Locating the pressure at which O (C2/m) attains a given change in volume per atom

The aim of this series is to determine at which pressure the change in volume per atom of O (C2/m) reaches −30.1 %, within 0.8 %. Calculations with HSE06+D3 in VASP are used to answer this. Calculations can be carried out only at the following settings: 1.5, 3, 4.5 and 6 GPa.

The initial run was made at 1.5 GPa and produced −17.2 %.

The first run used the setting at one end of the range, and its value came out too high. That leaves only the settings on one side, so 4.5 GPa is tried next. It gives −29.6 %. The search is therefore complete, having required two runs in total.